This search concerns TaCu3Te3Se (R3m): which biaxial strain in the (10-10) plane brings its in-plane stress to 0.821 GPa, within 0.200 GPa? Each run is a calculation with PET-OMat-S+D3(BJ) in UPET 0.3.1. The available settings are limited to -2.4, -1.2, +1.2 and +2.4 %, and no runs can be made at other values.

The search begins at −1.2 %, with a result of −0.918 GPa. It is known that more stretching needs more tensile stress. With the current value too low, this points to +2.4 % as the next setting, which gives 1.510 GPa. By a linear estimate from the last two runs, the target lies near +1.4 %. The closest available setting, +1.2 %, gives 0.840 GPa. The result lies within the tolerance of the target value, so the search is complete after three runs.